There are 11 films that contain titanium to choose from. The target is a work function of 4.86 eV, with a tolerance of 0.05 eV. The candidates are calculated one after another with LDA in Quantum ESPRESSO. For each candidate, the mean nearest-neighbour distance is already known from earlier work. The table shows these values.

| candidate | crystal structure | film | mean nearest-neighbour distance (Å) |
|---|---|---|---|
| TiNi(001) | Cmcm | 4.6 Å | 2.4627 |
| Ti3NbN4(11-20) | R-3m | 6.0 Å | 1.9840 |
| Ti2N(001) | I4_1/amd | 6.5 Å | 2.0189 |
| TiSi2(001) | Fddd | 10.6 Å | 2.4949 |
| TiWCN(11-20) | P3m1 | 5.7 Å | 2.0205 |
| TiVCN(11-20) | R3m | 8.8 Å | 1.9733 |
| TiVSi4(010) | Amm2 | 3.4 Å | 2.4176 |
| TiRu(110) | CsCl type | 8.6 Å | 2.5528 |
| TiMo(010) | Cmmm | 9.2 Å | 2.6143 |
| HfTi5N6(100) | C2/m | 13.5 Å | 2.0490 |
| ZrTiSi4(010) | Pmmn | 7.2 Å | 2.4654 |

Among films that contain titanium, a larger mean nearest-neighbour distance mostly goes with a larger work function. This is known from earlier results. It helps us choose the next candidate. First, TiVCN(11-20) is calculated. The result is 4.09 eV. The last result is below the target. So I looked for a larger mean nearest-neighbour distance. TiVSi4(010) has a mean nearest-neighbour distance of 2.4176 Å and gives 4.76 eV. I drew a straight line through the last two results. It meets the target at a mean nearest-neighbour distance of roughly 2.4839 Å. TiSi2(001) is nearest to this, with 2.4949 Å, and gives 3.95 eV. The rule of thumb did not work for TiSi2(001). Its result moved away from the target. Clearly, the mean nearest-neighbour distance is not the only factor. The search goes on. Since the value is too low, the search moves to a larger mean nearest-neighbour distance. The next candidate is TiMo(010), with 2.6143 Å. It gives 4.90 eV. The result lies within the tolerance. This crystal is the answer, found after four runs.